Goal: find the share of Al replaced by Hg at which Al5CuMo2 (P4/mmm) has a distance to the site's neighbours of 2.7929 Å (±0.0030 Å). All runs used PBEsol in VASP. Runs are only available at 0, 5, 10 and 20 %.

A first run at 0 % gives 2.7374 Å.

The value from the first run, at the edge of the available settings, is too low. That leaves one direction only, and 10 % gives 2.7937 Å. That meets the target of 2.7929 Å within the tolerance, so no further runs are needed.